**Which of the crystals that contain zinc has the wanted density?**

We search 11 crystals that contain zinc for a density of 5.01 g/cm³, within 0.20 g/cm³, calculating one candidate after another with PBEsol as implemented in VASP. Below we list the mean atomic mass, which is already available for all candidates.

```
candidate,structure,mean atomic mass (u)
ZnBeS2,P3m1,34.63
NaZn,CsCl type,44.18
Mn4ZnCuO8,F-43m,34.05
ZnAu,CsCl type,131.18
ZnCd2O3,P-3m1,56.37
Zr3HfZn4O12,R3,45.28
ZnFeCuMo,P4mm,70.18
Mg3Zn3Cd4Hg2S12,P31m,62.69
Na2ZnPt,P4/mmm,76.61
Li2ZnSnS4,I-42m,40.78
Zn3HgTe2Se2,Pm,101.23
```

Earlier work on crystals that contain zinc suggests a helpful rule for them: where the mean atomic mass is higher, the density is mostly higher as well. This guides the choice.

The first candidate is NaZn, with a density of 3.31 g/cm³. That is too low, so we turn to a crystal with a higher mean atomic mass: Mg3Zn3Cd4Hg2S12, whose mean atomic mass is 62.69 u. It gives 4.55 g/cm³. A linear estimate from the last two results points to a mean atomic mass near 69.56 u. The nearest remaining candidate is ZnFeCuMo, at 70.18 u, which yields 9.09 g/cm³. No untried candidate has a mean atomic mass between 62.69 u and 70.18 u, which is where the results so far and the search rule place the wanted crystal. The search therefore ends here without a hit, with Mg3Zn3Cd4Hg2S12 closest at 4.55 g/cm³.